Which of the crystals of 5 elements has the formation energy we need

My goal was to find, among 11 crystals of 5 elements, one whose formation energy comes to -0.48 eV/atom within 0.10 eV/atom. I ran PBEsol calculations in VASP 6.6.1 for one candidate at a time.

I already had the volume per atom of every candidate from previous calculations, listed below.

```
candidate            volume per atom (Å³)
NbVWMoO10 (Pmm2)                    13.49
SrHfTiPbO6 (I-4)                    12.73
Li2Ta2SiGeO10 (C2)                  12.31
MgSc2Ga2CdO8 (Pm)                   11.79
BaAlGaO3F2 (P-62c)                  12.99
Zn3Ga3SbAs2S3 (Cm)                  22.00
BaSrHf2Pt4Bi4 (R3m)                 26.07
AlInB6As4P4 (P1)                    14.94
Zn4Ge2SnPbAs8 (C2)                  24.06
KLaNbBiO6 (F-43m)                   15.10
Hf4Si4P2ICl (I4mm)                  17.64
```

For crystals of 5 elements, previous results suggest that a larger volume per atom tends to mean a higher formation energy, and I picked candidates accordingly.

The first crystal I calculated was Li2Ta2SiGeO10, which gave -2.61 eV/atom.

That was too low. I tried Zn3Ga3SbAs2S3 next, with a volume per atom of 22.00 Å³, which is larger, and found -0.46 eV/atom.

So this one fits, and I did not need to look further.